# Searching crystals that contain sodium for a given minimum direct gap

Which of 8 crystals that contain sodium has a minimum direct gap of 1.121 eV, within 0.100 eV? To answer this, the candidates are calculated one at a time with PBE+D2 in Quantum ESPRESSO. All structures had first been relaxed with PBE. The table below lists the mean atomic mass of each candidate. These values are already known.

\begin{tabular}{lr}
\hline
candidate & mean atomic mass (u) \\
\hline
NaCuCl2 (P3m1) & 39.36 \\
NaCuO (I4/mmm) & 34.18 \\
NaLiNb2S6 (R3) & 40.81 \\
NaNbO3 (R3m) & 32.78 \\
NaLiNb2O6 (R3) & 31.17 \\
NaLiNb2Se6 (R3) & 68.96 \\
NaScO2 (R-3m) & 24.99 \\
NaCu7O4 (C2/m) & 44.32 \\
\hline
\end{tabular}

For crystals that contain sodium, a higher mean atomic mass mostly goes with a smaller minimum direct gap. The search uses this as a guide.

1. The first calculation is for NaLiNb2Se6. Its minimum direct gap is 0.721 eV.
2. This lies below the target. A crystal with a lower mean atomic mass is tried next: NaCu7O4, at 44.32 u. The result is 0.805 eV.
3. This falls short of the target. The next crystal, NaLiNb2S6, has a lower mean atomic mass of 40.81 u. Its result is 1.079 eV.

The value is close enough to 1.121 eV. This crystal is therefore the answer.